For Fe2Ni (I4/mmm), the biaxial strain in the (001) plane is varied until the volume per atom is within 0.020 Å³ of 11.448 Å³. The runs use PBE in VASP. The available settings are limited to -2, -1, 0, +1 and +2 %.

The search begins at -2 %, which gives 11.193 Å³.

The last result is too low. Given that stretching a crystal usually gives it more volume, the search moves to 0 %. This setting yields 11.446 Å³. With this result the target of 11.448 Å³ is met within the tolerance, after two runs in total.